We want the strain along [010] under uniaxial stress at which Si2GeSnC2 (Imm2) has a mean nearest-neighbour distance of 2.0465 Å, give or take 0.0005 Å. The runs below use PBEsol in the unnamed plane-wave code. The choice is limited to -0.5, 0, +0.5 and +1 %, so any answer has to be one of those.

Starting at 0 %, the run gives 2.0425 Å. The value so far is too low. Since stretching a crystal usually moves its atoms apart, the next setting to try is +0.5 %, and that gives 2.0455 Å. Right direction, not far enough yet. The run at +1 % gives 2.0482 Å. Between +0.5 % and +1 % the result passes through 2.0465 Å, yet both land outside the tolerance. There is no setting in between to try. Of the two, +0.5 % comes closer, giving 2.0455 Å. Interpolating linearly, the target would be reached at roughly +0.69 %.

To keep things easy to follow, all runs are collected below in the order they were done.

```
strain (%)  mean nearest-neighbour distance (Å)
0                                        2.0425
0.5                                      2.0455
1                                        2.0482
```